The aim is to find, among 9 films that contain indium, a crystal whose electron affinity is 4.39 eV within 0.03 eV. Each candidate is calculated in turn with r2SCAN in VASP 6.6.1. All crystal structures had previously been relaxed using LDA.

We list the band gap of the candidates in the table below. The values are taken from earlier calculations.

| candidate | crystal structure | film | band gap (eV) |
|---|---|---|---|
| InSb(110) | zinc blende | 13.7 Å | 0.9 |
| Al5InSb6(10-10) | P31m | 19.6 Å | 1.1 |
| In3As2P(010) | Imm2 | 19.0 Å | 1.0 |
| Y2Ga5In3N10(11-20) | – | 8 Å, Y at the surface | 1.6 |
| InAlN2(110) | I-42d | 9.9 Å | 1.5 |
| GaInSb2(100) | Pmn2_1 | 8.8 Å | 1.2 |
| AlInAsP(11-20) | R3m | 10.1 Å | 1.1 |
| InN(10-10) | wurtzite | 12.2 Å | 0.4 |
| GaIn2AsP2(010) | Imm2 | 6.1 Å | 0.6 |

The choice of candidates is guided by earlier results for films that contain indium. In these, the electron affinity is mostly smaller when the band gap is larger.

1. Candidate 1 is InAlN2(110). Its electron affinity is 3.98 eV.
2. The value lies below the target. The next choice is GaInSb2(100), with a smaller band gap of 1.2 eV. It gives 3.76 eV.
3. GaInSb2(100) does not follow the rule of thumb, as its result moved away from the target. Other factors besides the band gap play a role. Since the value is too low, InSb(110) is taken next for its smaller band gap of 0.9 eV. The result is 3.82 eV.
4. Since the value is too low, GaIn2AsP2(010) is taken next for its smaller band gap of 0.6 eV. The result is 4.40 eV.

This crystal meets the target within the tolerance. The search is complete.